### A search among crystals that contain selenium for a given minimum direct gap

Among 9 crystals that contain selenium, one with a minimum direct gap of 3.850 eV (tolerance 0.080 eV) is sought. Candidates are calculated one after the other with PBE0 in VASP. The geometries were taken from an earlier relaxation with PBEsol. To guide the choice, the table below gives the known mean atomic mass of every candidate.

```
candidate          mean atomic mass (u)
AlPSe4 (I-4)                         62
CdHgTeSe (P3m1)                     130
Cd2TeSe (P3m1)                      108
MgZn2TeSe2 (P3m1)                    73
Zn2TeSe (P-4m2)                      84
Zn3Cd2Se2S3 (R3m)                    68
Na2MgSe2 (Ibam)                      46
Cd2Pb2SeS3 (P3m1)                   102
Li3BiSe3 (R3c)                       67
```

Among crystals that contain selenium, a higher mean atomic mass has mostly gone together with a smaller minimum direct gap in earlier results. The search uses this as a guide.

We start with Zn2TeSe, which gives 2.644 eV. The result lies below the target. We therefore move to a lower mean atomic mass and calculate Na2MgSe2 (46 u), which yields 3.796 eV. This crystal is the one sought, and the search ends with two runs in total.